On the thickness of a film with (110) faces required for a given mean nearest-neighbour distance of Mo (bcc)

The aim was a mean nearest-neighbour distance of 2.6922 Å for Mo (bcc), to within 0.0060 Å, by adjusting the thickness of a film with (110) faces. The calculations used PET-OMat-S in UPET. Please keep in mind that only 4.4, 8.8, 13.2 and 17.6 Å can be computed. Intermediate settings are not accessible.

At 4.4 Å, the calculation gives 2.5610 Å. With the first run at the end of the available range giving a value that is too low, all remaining settings lie on one side of it. Of these, 8.8 Å is tried next and gives 2.6508 Å.

Still short of the target, though moving the right way. A run further along, at 13.2 Å, gave 2.6798 Å. That moved toward the target without reaching it. Continuing in the same direction to 17.6 Å gave 2.6942 Å. That is close enough to the target of 2.6922 Å, and the search concludes after four runs.